Sought: one of 10 crystals of three elements with a band gap of 0.538 eV, within 0.070 eV. Candidates are calculated one at a time with WC in SIESTA. Earlier calculations give the mean nearest-neighbour distance for each candidate, as follows.

\begin{tabular}{lr}
\hline
candidate & mean nearest-neighbour distance (Å) \\
\hline
Ti3N2O3 (Cmc2\_1) & 1.924 \\
Zr2V3Fe (R-3m) & 2.634 \\
Cd4TeSe3 (Pmm2) & 2.664 \\
Y2GaN3 (I4/mmm) & 2.209 \\
TiGeO4 (Cmmm) & 1.925 \\
TiTa3C4 (Pmmm) & 2.197 \\
Mn2Fe3Ni (P4/mmm) & 2.412 \\
CuAuI2 (P3m1) & 2.652 \\
HfWO4 (Pmn2\_1) & 2.006 \\
Si3GeO8 (Immm) & 1.787 \\
\hline
\end{tabular}

The choice is guided by earlier results for crystals of three elements: a larger mean nearest-neighbour distance usually comes with a smaller band gap.

The search starts with Mn2Fe3Ni, which gives 0.000 eV.

The value falls short of the target, so the next candidate has a smaller mean nearest-neighbour distance. Y2GaN3, at 2.209 Å, gives 0.596 eV.

This is within the tolerance, and the search stops at this crystal after two runs.